The task is to find the biaxial strain in the (0001) plane at which the volume per atom of TaCrMoC3 (P3m1) reaches 10.26 Å³, within 0.02 Å³. This is answered by calculations with PBE in the unnamed code. The settings for which runs can be made are limited to -2, -1, 0, +1 and +2 %. Values between or beyond these cannot be calculated.

At 0 %, the first calculation yields 10.15 Å³.

With the value too low, the choice of the next setting follows from physics: stretching a crystal usually gives it more volume. The run at +1 % gives 10.26 Å³.

This is within the tolerance, and the search ends here.